# Which biaxial strain in the (11-20) plane gives AlIn2P3 (P3m1) the volume per atom we want

The question is at which biaxial strain in the (11-20) plane the volume per atom of AlIn2P3 (P3m1) reaches 24.896 Å³, within 0.040 Å³. I answered it with GFN1-xTB calculations in tblite. The runs are limited to -1, 0, +1 and +2 %.

The first run, at -1 %, gives 24.342 Å³.

Right now the value is too low. Since stretching a crystal usually gives it more volume, I moved to +1 %. The value there is 24.899 Å³.

This is close enough to 24.896 Å³. The search ends after two runs.